# Picking out one of the films with (11-20) faces by its ionisation energy

Which of 10 films with (11-20) faces has an ionisation energy of 5.85 eV, within 0.07 eV? We calculate the ionisation energy with rSCAN in VASP, one candidate at a time. All structures here are relaxed beforehand with PBE.

We already know the band gap of each candidate from previous calculations. The values are as follows.

| candidate | crystal structure | film | band gap (eV) |
|---|---|---|---|
| In2BiSb(11-20) | – | 7 Å, Bi at the surface | 0.367 |
| Mg2GeSe3(11-20) | P-3m1 | 7.9 Å | 1.494 |
| MgZnO2(11-20) | R-3m | 9.1 Å | 1.538 |
| GaAl3N4(11-20) | P3m1 | 7.9 Å | 2.740 |
| Li2NbSbO6(11-20) | R-3 | 10.4 Å | 2.491 |
| SiPbC2(11-20) | P3m1 | 6.8 Å | 0.174 |
| BeSe(11-20) | wurtzite | 14.6 Å | 3.565 |
| SrMg2N2(11-20) | P-3m1 | 3.6 Å | 0.707 |
| ZnBeO2(11-20) | P3m1 | 5.9 Å | 3.019 |
| Al2AsP(11-20) | R3m | 9.9 Å | 1.192 |

The choice follows a trend seen in earlier results for films with (11-20) faces. Those with a larger band gap mostly have a higher ionisation energy. The first candidate is BeSe(11-20). It gives 6.29 eV. Since the value lies above the target, we move to a smaller band gap and take ZnBeO2(11-20), at 3.019 eV. It yields 6.46 eV. Contrary to the rule of thumb, ZnBeO2(11-20) takes us further from the target. Clearly, the band gap is not all that counts. We need a lower value, so we choose GaAl3N4(11-20), with a smaller band gap of 2.740 eV. Its result is 5.95 eV. The last two results, on a straight line, place the target at a band gap near 2.685 eV. Li2NbSbO6(11-20) lies closest with 2.491 eV and gives 7.56 eV. The result for Li2NbSbO6(11-20) moves away from the target, against the rule of thumb, so the band gap does not decide everything. We need a lower value, so we choose Al2AsP(11-20), with a smaller band gap of 1.192 eV. Its result is 5.81 eV. This is the crystal we are looking for, so the search stops here.